## Adjusting biaxial strain in the (001) plane to reach a set minimum direct gap for Al2Ga2InAs5 (Cm)

For Al2Ga2InAs5 (Cm), the biaxial strain in the (001) plane giving a minimum direct gap of 0.82 eV within 0.01 eV is sought by calculation (PBE, CP2K). Structures: relaxed with r2SCAN before these calculations. Settings that can be run are limited to -2, -1, 0, +1 and +2 %.

Starting at -1 %, the result is 0.79 eV. The value is below the target, and the direction is not yet known. Second run at +1 % gives 0.70 eV. The last two runs, joined by a straight line, put the target near -1.7 %. At -2 %, the nearest setting, the result is 0.82 eV. That meets the target 0.82 eV within tolerance. Search stopped after three runs.

Below is a list of each run from first to last.

| strain (%) | minimum direct gap (eV) |
|---|---|
| -1 | 0.79 |
| 1 | 0.70 |
| -2 | 0.82 |